The target is a mean nearest-neighbour distance of 2.481 Å for MoSn2S6 (C2/m), within 0.001 Å. To find the biaxial strain in the (001) plane that gives it, runs with rev-vdW-DF2 in VASP 6.6.1 were made. At present, runs can be set up at -3.6, -2.4, -1.2 and 0 % only.

A first run at -3.6 % results in 2.469 Å. It is known that stretching a crystal usually moves its atoms apart. As the current value is too low, the next setting is -1.2 %, and it gives 2.481 Å. Since the result falls within the tolerance of the target, the search ends.